We want to know at which biaxial strain in the (001) plane the band gap of Zr3GeO8 (I-42m) comes to 3.770 eV, allowing a deviation of 0.010 eV. Calculations with PBEsol in VASP give the answer. The runs can only be made at the following settings: 0, +0.8, +1.6 and +2.4 %.

We start at 0 %. This gives 4.037 eV. The first run used a setting at one end of the range, and its value came out too high. Only settings on one side remain, so the next run uses +0.8 %. It gives 3.962 eV. A linear estimate from the last two runs puts the target near +2.85 %. The nearest setting we can use is +2.4 %. It gives 3.776 eV. This is within the tolerance, so the search ends after three runs.